Finding the pressure at which AuCl3 (P2_1/c) attains a chosen mean nearest-neighbour distance

Using r2SCAN+D3(BJ) in VASP, I searched for the pressure at which the calculated mean nearest-neighbour distance of AuCl3 (P2_1/c) equals 2.278 Å to within 0.001 Å. Calculations can be carried out only at the following settings: 0, 2, 4 and 8 GPa.

My first run used 0 GPa and gave a value of 2.283 Å. Given that pressure usually brings the atoms closer together, and that the value so far was too high, the appropriate next setting was 4 GPa. At this setting I found 2.278 Å. This lies within the tolerance around the target of 2.278 Å, so I ended the search after two runs.